# Picking out one of the films with (110) faces with a given electron affinity

We have 14 films with (110) faces and want the one whose electron affinity is 1.105 eV, within 0.100 eV. Each candidate gets its own PBE0@PBE calculation in GPAW, one after another. The starting point is a set of structures relaxed with r2SCAN, a different method from the one behind these results. Each candidate's band gap is already known from earlier calculations, and the table below lists them:

```
candidate      crystal structure                     film  band gap (eV)
CaSe(110)              rock salt                   10.4 Å          3.519
SnC(110)             zinc blende          5.3 Å, H-capped          3.756
HfSiO4(110)             I4_1/amd                    4.6 Å          6.554
Ge2N2O(110)               Cmc2_1                    4.9 Å          4.077
AlAs(110)            zinc blende                   10.0 Å          2.092
Al3SbAs2(110)                  –  12 Å, Sb at the surface          1.706
AlN(110)             zinc blende                    6.2 Å          4.505
MgTe(110)              rock salt                   16.7 Å          1.828
CdSe(110)            zinc blende                   10.8 Å          2.687
SiGe(110)            zinc blende          3.9 Å, H-capped          3.542
Li2SiO3(110)              Cmc2_1                    9.3 Å          6.531
RbBr(110)              rock salt                    9.9 Å          5.624
KCl(110)               CsCl type                   13.2 Å          6.270
Al3As2P(110)                   –   12 Å, P at the surface          2.341
```

Among earlier results for films with (110) faces, those with a larger band gap mostly have a smaller electron affinity, so that is what guides the choice here.

We start with MgTe(110), and its electron affinity comes out as 3.764 eV.

The result is too high, so a crystal with a larger band gap comes next: RbBr(110), with a band gap of 5.624 eV. It gives 1.131 eV.

This is the one we wanted, and the search ends after two runs.